I wanted to find the biaxial strain in the (0001) plane at which ZrHfMo4N6 (P3m1) has a mean nearest-neighbour distance of 2.2042 Å (tolerance 0.0009 Å), so I ran UPET 0.3.1 with PET-OMat-S at several settings. Runs are possible only at -0.8, 0, +0.8 and +1.6 %.

I began with -0.8 %, which gave 2.1925 Å.
The value so far was too low. Since stretching a crystal usually moves its atoms apart, I knew which side to go to, and the next run at +0.8 % gave 2.2048 Å.
This meets the target of 2.2042 Å within the tolerance, and I ended the search after two runs.